Al3Pt2 (P-3m1): in-plane stress against biaxial strain in the (0001) plane

Search for the biaxial strain in the (0001) plane that brings the in-plane stress of Al3Pt2 (P-3m1) to 3.99 GPa, within 0.90 GPa, using PBEsol calculations in VASP 6.6.1. Calculations are limited to the settings -3, -1.5, +1.5 and +3 %.

First run at −1.5 %: −4.45 GPa. +1.5 % next, because the value is too low and more stretching needs more tensile stress. Result: 4.50 GPa.

Inside the tolerance, so search finished. Total: two runs. Interpolated between runs: 3.99 GPa exactly at roughly +1.33 %.